One at a time, 11 crystals of the CsCl type are examined with AM05 in SIESTA 5.4.2 to find a crystal whose elastic constant C12 comes to 81 GPa, within 3 GPa.

Each candidate's mean nearest-neighbour distance is known from earlier work of this kind and is shown in the following table.

<table>
<tr><th>candidate</th><th>mean nearest-neighbour distance (Å)</th></tr>
<tr><td>LiAg</td><td>2.7021</td></tr>
<tr><td>LuAu</td><td>3.0115</td></tr>
<tr><td>CsCl</td><td>3.5751</td></tr>
<tr><td>MgAg</td><td>2.8542</td></tr>
<tr><td>SrMg</td><td>3.5776</td></tr>
<tr><td>SrTl</td><td>3.5099</td></tr>
<tr><td>CsBr</td><td>3.7319</td></tr>
<tr><td>CsI</td><td>3.9703</td></tr>
<tr><td>YAu</td><td>3.0598</td></tr>
<tr><td>NaAg</td><td>3.0492</td></tr>
<tr><td>HfCu</td><td>2.7588</td></tr>
</table>

In crystals of the CsCl type, as earlier calculations show, a larger mean nearest-neighbour distance mostly coincides with a lower elastic constant C12. The search takes this tendency as its guide. The first candidate is CsCl, whose elastic constant C12 comes out as 7 GPa. The last result lies below the target, which points to a crystal with a smaller mean nearest-neighbour distance. HfCu, at 2.7588 Å, produces 141 GPa. The target should lie near a mean nearest-neighbour distance of 3.1243 Å, by a straight line through the last two results. YAu has 3.0598 Å, the nearest value left. The calculation gives 81 GPa. With this value close to 81 GPa, the search has found its crystal after three runs.